Finding the right biaxial strain in the (111) plane for a target mean nearest-neighbour distance of SiC (zinc blende)

For SiC (zinc blende), which biaxial strain in the (111) plane brings the mean nearest-neighbour distance to 1.848 Å, give or take 0.002 Å? We find out by running PET-OMAD-S in UPET. Keep in mind that the runs are limited to -3, -1.5, 0, +1.5 and +3 %.

A first run at +3 % comes out at 1.892 Å. So far the result is too high. We know that stretching a crystal usually moves its atoms apart. That points us to 0 %, and this run gives 1.887 Å.

Still short of the target, so we push on to -3 %, which gives 1.847 Å. This lands close enough to 1.848 Å, and we stop. An interpolation between the runs puts the exact 1.848 Å at about -2.92 %.